To identify which of 8 point defects in crystals that contain nitrogen reaches a substitution energy of 2.70 eV within 0.20 eV, the substitution energy is calculated candidate by candidate with PET-OMat-S as implemented in UPET. For each candidate, the change in volume per atom obtained in earlier calculations is given in the table below.

| candidate | crystal structure | defect | change in volume (%) |
|---|---|---|---|
| GaAlN2 | Cm | As-doped, cell of 24 atoms | 7.5 |
| ZrHfCN | R3m | B-doped, cell of 32 atoms | 1.1 |
| Si3Ge3N8 | Cc | B-doped, cell of 28 atoms | -4.2 |
| Si2GeN4 | Pm | Al-doped, cell of 42 atoms | 1.0 |
| Al3Ga3PN5 | P3m1 | Pb-doped, cell of 36 atoms | 4.4 |
| Al3PN2 | P3m1 | Fe-doped, cell of 36 atoms | 0.1 |
| Mg3BN3 | P6_3/mmc | Si-doped, cell of 56 atoms | 1.2 |
| AlBN2 | P-4m2 | Pb-doped, cell of 32 atoms | 3.7 |

Earlier results for point defects in crystals that contain nitrogen show that those with a larger change in volume per atom mostly have a higher substitution energy. This trend was used to guide the choice of candidates. The first candidate is Pb-doped Al3Ga3PN5, for which a substitution energy of 5.21 eV is obtained. To lower the result, a crystal with a smaller change in volume per atom is selected: Al-doped Si2GeN4 (1.0 %). Its calculation yields 0.44 eV. The last two results, joined by a straight line, indicate a change in volume per atom of approximately 2.6 %. The candidate closest to this, Pb-doped AlBN2 (3.7 %), gives 7.46 eV. Linear estimation based on the previous two results points to a change in volume per atom of about 1.9 %. Accordingly, Si-doped Mg3BN3, with 1.2 %, is calculated next, giving 2.67 eV. This crystal is therefore the one that was sought, and the search was concluded after four runs.